Finding the strain along [0001] under uniaxial stress at which AlIn3AsP3 (P3m1) reaches a target volume per atom

To find the strain along [0001] under uniaxial stress that gives AlIn3AsP3 (P3m1) a volume per atom of 25.26 Å³ (within 0.01 Å³), I ran a series of GFN1-xTB calculations in tblite. Only the following settings can be run: -0.75, 0, +0.75 and +1.5 %.

The first calculation is at 0 % and yields 25.34 Å³.

The value so far is too high. Since stretching a crystal usually gives it more volume, the next setting to try is −0.75 %, which gives 25.26 Å³. This result is close enough to 25.26 Å³, and the search ends after two runs.